Using MACE-MPA-0 in MACE, we look for the strain along [110] under uniaxial stress at which the volume per atom of TiTaNbC3 (I4mm) equals 10.998 Å³ to within 0.007 Å³. Keep in mind that calculations are available only at -1, -0.5, 0, +0.5 and +1 %, so the answer has to be one of these settings.

At 0 %, the first calculation yields 10.929 Å³. So far the result is too low. Recall that stretching a crystal usually gives it more volume. Following that, we try +0.5 % next and obtain 10.964 Å³.

Drawing a straight line through the last two results, we expect the target at about +0.99 %. The nearest setting we can use is +1 %, and it gives 10.999 Å³. The target is met within the tolerance, and the search is complete.